The question is what share of S replaced by Se brings the band gap of Mg2TeS (P-6m2) to 1.06 eV, give or take 0.01 eV. It is settled by PBE calculations in FLEUR. The choice is restricted to 0, 33.3, 66.7 and 100 %.

At 100 %, the first calculation gives 1.17 eV. 66.7 % comes next and gives 1.13 eV. The opening run, made at the end of the range, came out too high, which left only one direction to search. The last two runs, joined by a straight line, point to about 8 %. The run is made at 0 %, the nearest setting, and gives 1.06 eV. That is within the tolerance, so the search ends here.